The question was at which strain along [0001] under uniaxial stress the Fermi velocity of MnCdTe2 (P-3m1) would be 3.289 ×10⁵ m/s, with a tolerance of 0.009 ×10⁵ m/s. It was answered by runs with LDA in VASP. The available settings were limited to -3, -2, -1 and 0 %, and no runs were made at other values.

Starting at 0 %, the calculation returned 3.464 ×10⁵ m/s. The value from the first run was too high, and that run had already used a setting at the limit of the range. This left settings on one side only. The run with −1 % gave 3.399 ×10⁵ m/s. A linear estimate from the last two runs gave about −2.7 %, and the calculation was therefore made at −3 %, the nearest setting, yielding 3.289 ×10⁵ m/s. The target of 3.289 ×10⁵ m/s was thereby met within the tolerance, and the search ended after three runs.